Setting the density of Ga2O3 (Ia-3) by varying the pressure

Sought: the pressure that brings the density of Ga2O3 (Ia-3) to 6.3 g/cm³, within 0.1 g/cm³. Each run uses PBE in VASP. Only the settings 0, 5, 10 and 20 GPa are available for calculation, and no values in between can be run.

First, 0 GPa: the run gives 6.0 g/cm³.
It is known that pressure raises the density. Because the current value is too low, the next run used 10 GPa and obtained 6.3 g/cm³.
Since the result is within the tolerance, the search ends.